At which strain along [0001] under uniaxial stress does the mean nearest-neighbour distance of TiNbCrN3 (P-3m1) reach 2.1227 Å, to within 0.0006 Å? Calculations with PET-OMat-S in UPET 0.3.1 can answer that. Here the choice is restricted: a run can be set up at 0, +1.2, +2.4 and +3.6 %, but nowhere else.

Starting at 0 %, the calculation gives 2.1140 Å. It is well established that stretching a crystal usually moves its atoms apart. Given that the current value is too low, +2.4 % is the natural next choice, and it yields 2.1224 Å. That is within the tolerance, so the search ends after two runs.